The question addressed here is at which biaxial strain in the (0001) plane the band gap of ScAlN2 (P3m1) comes to 3.033 eV, allowing a deviation of 0.020 eV. Calculations with PBEsol, run in VASP, are used to answer it. Calculations in this data set can be run only at -4.5, -3, -1.5 and 0 %, and no intermediate settings are available.

The search begins at 0 %, where the result is 3.218 eV. The search began at one end of the settings, where the result turned out too high. Only one direction was left open after that, and the following run, at -3 %, gave 2.879 eV.

According to a linear estimate based on the last two runs, the target is reached at about -1.6 %. The nearest available setting is -1.5 %, where the result is 3.038 eV. The result falls within the tolerance around the target 3.033 eV, which ended the search after three runs.